# Selection among crystals that contain germanium by Debye temperature

From a set of 9 crystals that contain germanium, a crystal with a Debye temperature of 396 K is sought, with a tolerance of 10 K. The Debye temperature is computed for one candidate at a time using PBE in VASP 6.6.1. The following table gives the volume per atom of each candidate, taken from previous calculations.

| candidate | structure | volume per atom (Å³) |
|---|---|---|
| Ge2SeS | P4/mmm | 21.44 |
| GeSe | R3m | 23.66 |
| Ti4Si3Ge | P2/m | 15.08 |
| HfGeO4 | P2/c | 12.48 |
| TiVGe2 | Pmm2 | 15.40 |
| HfGeSn2O8 | Immm | 11.97 |
| MgZnGe2O6 | R3 | 10.22 |
| GeO2 | R32 | 19.41 |
| Hf2GeSnO8 | Immm | 11.96 |

Earlier results for crystals that contain germanium show that those with a larger volume per atom mostly have a lower Debye temperature. This relation is used to guide the choice of candidates. GeO2 is taken as the first candidate. The calculated Debye temperature is 263 K. The value lies below the target. The search therefore moves to Ti4Si3Ge, whose volume per atom of 15.08 Å³ is smaller, and obtains 461 K. On a linear estimate from the last two results, the target corresponds to a volume per atom of about 16.50 Å³. The candidate nearest to this is TiVGe2, at 15.40 Å³, and the calculation gives 402 K. The value agrees with the target of 396 K within the tolerance, so this crystal is the one being looked for.